Selection of crystals that contain zinc with a given Debye temperature

The aim is to find, among 9 crystals that contain zinc, one with a Debye temperature of 375.9 K within 6.0 K. Candidates are calculated one after the other with PBEsol in the unnamed plane-wave code.

The mean nearest-neighbour distance of each candidate, known from earlier calculations, is listed below.

| candidate | mean nearest-neighbour distance (Å) |
|---|---|
| ZnCu (NiAs type) | 2.57 |
| LaZnSi (P6_3/mmc) | 2.68 |
| MgZn4S5 (Imm2) | 2.33 |
| RbZnF3 (cubic perovskite) | 2.22 |
| MgZn4S4O (Imm2) | 2.18 |
| ZnAg2GeTe4 (I-4) | 2.65 |
| ZnBeS2 (I-42d) | 2.16 |
| ZnCuAgPt (Pmm2) | 2.59 |
| ScZnCu (Cmcm) | 2.59 |

Earlier results for crystals that contain zinc show that those with a larger mean nearest-neighbour distance mostly have a lower Debye temperature. This trend guides the choice of candidates. We start with MgZn4S5, which gives 348.2 K. The value is too low, so we turn to RbZnF3, whose mean nearest-neighbour distance is smaller at 2.22 Å. Its result is 381.0 K. This crystal satisfies the tolerance and is the one looked for, and the search concludes after two runs.